## The pressure required for a prescribed Fermi velocity in MgAu (CsCl type)

At which pressure does MgAu (CsCl type) attain a Fermi velocity of 13.670 ×10⁵ m/s within 0.010 ×10⁵ m/s? I address this question with PW91 in GPAW. For this question I was limited to 0, 5, 10 and 15 GPa.

I start at 5 GPa and obtain 13.500 ×10⁵ m/s. The value so far falls short of the target. To find the right direction, I make a second run at 0 GPa and find 13.383 ×10⁵ m/s. The last two runs, joined by a straight line, put the target at roughly 12.3 GPa. At 10 GPa, the nearest available setting, I find 13.590 ×10⁵ m/s. Drawing a straight line through the two most recent results, I place the target at about 13.9 GPa. The calculation at 15 GPa, the closest setting available, yields 13.669 ×10⁵ m/s. This matches the target of 13.670 ×10⁵ m/s within the tolerance, so I stopped the search after four runs.

For completeness, I list every run in the sequence in which it was carried out.

```
pressure (GPa)  mean Fermi velocity (×10⁵ m/s)
5                                       13.500
0                                       13.383
10                                      13.590
15                                      13.669
```